### Volume per atom of W (bcc) as a function of biaxial strain in the (110) plane

The target is a volume per atom of 16.309 Å³ for W (bcc), to within 0.020 Å³. The setting varied is biaxial strain in the (110) plane, and each run uses PBE in VASP. Of all possible settings, only -0.75, 0, +0.75 and +1.5 % are covered by calculations.

The search begins at 0 %, with a result of 16.166 Å³.

At this point the value is too low. From physics, stretching a crystal usually gives it more volume, so +0.75 % comes next, with a result of 16.302 Å³.

That result meets the target of 16.309 Å³ within the tolerance, so no further runs are needed.